Finding the biaxial strain in the (111) plane that gives Li3ClO (Pm-3m) a chosen volume per atom

For Li3ClO (Pm-3m), we search for the biaxial strain in the (111) plane that brings the volume per atom to 11.463 Å³, accepting any result within 0.020 Å³. All runs use PBEsol in Quantum ESPRESSO 7.5. Runs are available at 0, +0.75, +1.5 and +2.25 % and at no other settings.

We begin at 0 % and obtain 11.328 Å³. The value obtained so far is too low. Since stretching a crystal usually gives it more volume, the next run uses +1.5 %, which gives 11.599 Å³. A straight line through the last two runs reaches the target at about +0.75 %. The nearest available setting is +0.75 %, which gives 11.461 Å³. This is within the tolerance, so the search is complete.